An elastic constant C33 of 615.84 GPa, within 20.00 GPa, is sought among 10 crystals of space group P-6m2. Candidates are calculated one after another with PET-OMat-S in UPET 0.3.1.

Earlier calculations provide the volume per atom of all candidates. They are collected in the table below.

```json
[
  {"candidate": "TaCr5N6", "volume per atom (Å³)": 8.6},
  {"candidate": "Hf2Nb3N5", "volume per atom (Å³)": 11.4},
  {"candidate": "TiAl2Ag", "volume per atom (Å³)": 16.6},
  {"candidate": "Co3NiCu3Hg", "volume per atom (Å³)": 12.5},
  {"candidate": "Zr3Hf2Pb", "volume per atom (Å³)": 23.6},
  {"candidate": "WMoSb2", "volume per atom (Å³)": 20.1},
  {"candidate": "Al6CoPt", "volume per atom (Å³)": 15.3},
  {"candidate": "Ta2Nb3C5", "volume per atom (Å³)": 11.7},
  {"candidate": "La4TiAs4C", "volume per atom (Å³)": 32.4},
  {"candidate": "Co2SeS", "volume per atom (Å³)": 13.7}
]
```

The search was guided by earlier results for crystals of space group P-6m2. In these, the elastic constant C33 is mostly lower where the volume per atom is larger.

The search starts with WMoSb2. The result is 298.16 GPa.

This falls short of the target. Hf2Nb3N5 is chosen next, since its volume per atom of 11.4 Å³ is smaller. The result is 675.36 GPa.

The last two results define a straight line. It reaches the target near a volume per atom of 12.8 Å³. Co3NiCu3Hg, with 12.5 Å³, is closest. It yields 248.93 GPa.

The result is below the target. So the next candidate has a smaller volume per atom: Ta2Nb3C5, at 11.7 Å³. It gives 602.03 GPa.

The crystal meets the condition. The search took four runs.